The aim is to find the share of Co replaced by Cu at which the formation energy of Co5IrWMo (Amm2) reaches 0.11 eV/atom, within 0.01 eV/atom. This is determined by calculations with r2SCAN in GPAW 26.7.0. The set of admissible settings is restricted to 0, 20, 60, 80 and 100 %.

The search begins at 80 %, where the result is 0.24 eV/atom. The target has been exceeded. A second point is needed to determine the direction, so a run at 100 % follows, giving 0.25 eV/atom.

Since the previous step led away from the target, the setting is moved to the other side, to 20 %, where the result is 0.12 eV/atom. This result is within the tolerance, and the search ends after three runs.